At which biaxial strain in the (100) plane does Ga2O3 (C2/m) have a volume per atom of 10.68 Å³, within 0.02 Å³? To be answered by PBEsol calculations in VASP. Runs are available only at -2.4, -1.2, 0, +1.2 and +2.4 %.

First run at 0 % gives 10.58 Å³. Because stretching a crystal usually gives it more volume, a value that is too low calls for a step toward +1.2 %. Run at +1.2 %: 10.67 Å³. The result is close enough to 10.68 Å³. Search ends.